We look for a maximum gap near the Fermi level of 1.503 eV, within 0.090 eV, among 12 point defects in crystals that contain germanium. Each candidate is calculated separately. The method is r2SCAN, the program VASP 6.6.1. The table shows the distance to the site's neighbours for each candidate. These values come from earlier calculations.

| candidate | crystal structure | defect | mean distance to neighbours (Å) |
|---|---|---|---|
| Si5Ge3 | Pm | C-doped, cell of 32 atoms | 2.03 |
| ZnGeO3 | R3c | 25% Bi | 2.31 |
| SiGe5C6 | P31m | N-doped, cell of 36 atoms | 2.00 |
| GeSb2Te4 | – | 25% Pb, sheet | 3.22 |
| Ge2SiN4 | I-42d | V-doped, cell of 28 atoms | 1.86 |
| SiGe4 | I-4m2 | 12.5% Al | 2.50 |
| GeO2 | P4_2/mnm | Cl-doped, cell of 24 atoms | 2.28 |
| Ge3Sn3N8 | R-3m | Bi-doped, cell of 28 atoms | 2.26 |
| SiGeO4 | Cm | 25% B | 1.46 |
| Si3Ge2SnN8 | Pm | In-doped, cell of 28 atoms | 2.05 |
| Ru4Si3Ge | R3 | Ga-doped, cell of 32 atoms | 2.74 |
| Si3Ge2 | Cm | Sb-doped, cell of 30 atoms | 2.60 |

Among point defects in crystals that contain germanium, a larger distance to the site's neighbours mostly goes with a smaller maximum gap near the Fermi level. Earlier results show this. It guides our choice. We start with N-doped SiGe5C6. The result is 2.394 eV. The result is too high. A crystal with a larger distance to the site's neighbours should help. We choose Cl-doped GeO2, at 2.28 Å, and get 1.442 eV. So this is the crystal we were looking for.